Finding the thickness of a film with (10-10) faces at which InSb (wurtzite) reaches a target ionisation energy

I looked for the thickness of a film with (10-10) faces that brings the ionisation energy of InSb (wurtzite) to 4.509 eV, within 0.020 eV, using WC in PySCF and trying one setting after another. I should add that the structures used here had already been relaxed with PBE. I should add that I can only run the calculations at 4, 8.1, 12.1 and 16.2 Å and at nothing in between.

The first setting was 4 Å, with a result of 4.831 eV.

With the first run at the very end of the range and its value too high, there was just one direction left to go. 12.1 Å came next and gave 4.496 eV. Since this lies within the tolerance, the search was complete after two runs.